In this part I wanted to find out at which biaxial strain in the (0001) plane the band gap of Ga8Te3Se5 (P3m1) reaches 0.574 eV, within 0.040 eV. To answer this I ran calculations with r2SCAN+D3(BJ) in GPAW. I could only run the calculations at 0, +1.5, +3 and +4.5 %.

The first calculation was at 0 %, and the result was 0.879 eV.

The starting setting was already at the limit of the range, and the value was too high, so only one direction was left to search. The run with +1.5 % gave 0.574 eV. The result is within the tolerance, which ended the search after two runs.